This section searches 9 single layers that contain selenium for a minimum direct gap of 0.77 eV, within 0.06 eV. Calculations are done individually with SIESTA, using vdW-DF-cx. Values of mean nearest-neighbour distance for each candidate, from earlier calculations, are listed below.

| candidate | mean nearest-neighbour distance (Å) |
|---|---|
| GaSe | 2.48 |
| WSeS | 2.47 |
| Ge2SeS | 2.50 |
| ScSbTe2Se | 2.86 |
| GeSb2Te2Se2 | 2.88 |
| MgIn2Se4 | 2.60 |
| GaInSe2 | 2.59 |
| GeSnSe4 | 2.64 |
| GeSb2Te3Se | 2.94 |

For single layers that contain selenium, earlier results indicate that a larger mean nearest-neighbour distance mostly goes with a smaller minimum direct gap. The next candidate is chosen on this basis.

1. For Ge2SeS, the first candidate, the calculated minimum direct gap is 1.32 eV.
2. The result exceeds the target. The next candidate has a larger mean nearest-neighbour distance: MgIn2Se4 (2.60 Å), which gives 0.80 eV.

With this result the target of 0.77 eV is met. This is the crystal sought.